# Screening crystals with the cubic perovskite structure for a chosen elastic constant C12

We search 10 crystals with the cubic perovskite structure for an elastic constant C12 of 45.03 GPa, within 4.00 GPa, calculating one candidate after another with PET-OMat-S in UPET 0.3.1.

We already have the mean nearest-neighbour distance for all candidates from earlier calculations. Here they are.

| candidate | mean nearest-neighbour distance (Å) |
|---|---|
| RbBiO3 | 2.35 |
| KBiO3 | 2.32 |
| BaRuO3 | 2.19 |
| KZnF3 | 2.24 |
| BaCrO3 | 2.16 |
| CsBiO3 | 2.39 |
| RuPbO3 | 2.16 |
| YVO3 | 2.11 |
| RbCaF3 | 2.45 |
| SrSnO3 | 2.23 |

Earlier results for crystals with the cubic perovskite structure show that those with a larger mean nearest-neighbour distance mostly have a lower elastic constant C12. We use this to choose the next candidate.

The first candidate is BaCrO3, and its elastic constant C12 comes out as 121.52 GPa. That is too high, so the next pick has a larger mean nearest-neighbour distance: RbBiO3, at 2.35 Å. It gives 20.11 GPa. Drawing a line through the last two points, the target sits near a mean nearest-neighbour distance of 2.30 Å. KBiO3 comes closest with 2.32 Å and gives 12.77 GPa. The result for KBiO3 moved away from the target, against the rule of thumb, so mean nearest-neighbour distance is not all that counts. We continue. Since that is too low, we choose KZnF3, with a smaller mean nearest-neighbour distance of 2.24 Å, and obtain 46.91 GPa. The search stops with this crystal, since it is the one we were looking for.